Among 16 crystals that contain silicon, I look for a density of 5.1 g/cm³ within 0.3 g/cm³. Each candidate is calculated in turn with RPBE in GPAW. The mean atomic mass is already known for every candidate and is listed below.

```
candidate     structure  mean atomic mass (u)
SiGeO4             Cmmm                    27
Si5C               P3m1                    25
LaMn2Si2         I4/mmm                    61
Ru4Si3Sn             R3                    76
GeSiC2           P4/mmm                    31
SiGeO4            F-43m                    27
SiO2             C222_1                    20
SiO2             P3_221                    20
MgSiO3              R3c                    20
Ru4Si3Pb             R3                    87
HfCoSi     half-Heusler                    89
SiC                P3m1                    20
Si3C              P-4m2                    24
Si5GeC6            P31m                    24
TaWSi4           P4/mmm                    80
YRe2SiB            Cmcm                   100
```

I guide the selection by a trend seen in earlier results for crystals that contain silicon: a higher mean atomic mass mostly comes with a higher density.

The first candidate is SiGeO4 (F-43m), for which I obtain 2.3 g/cm³.

The result falls short of the target. I therefore choose LaMn2Si2, whose mean atomic mass is higher at 61 u, and obtain 5.8 g/cm³.

Too high. A crystal with a lower mean atomic mass comes next, namely GeSiC2 at 31 u, which gives 5.4 g/cm³.

I therefore take this crystal as the one I was looking for, since its result meets the target within the tolerance. In total I made three runs.